Calculations with PET-OMat-S in UPET determine the strain along [001] under uniaxial stress at which ZrNbN2 (P4/mmm) has a density of 7.654 g/cm³, to within 0.007 g/cm³. Runs are available only at -1, 0, +1 and +2 %.

Run 1 at 0 % yields 7.612 g/cm³. The last result was too low. Given that stretching a crystal usually lowers its density, −1 % is chosen next. It yields 7.657 g/cm³. The target is 7.654 g/cm³, and this result is within tolerance. The search ends after two runs. Exactly 7.654 g/cm³ corresponds, by interpolation, to about −0.93 %.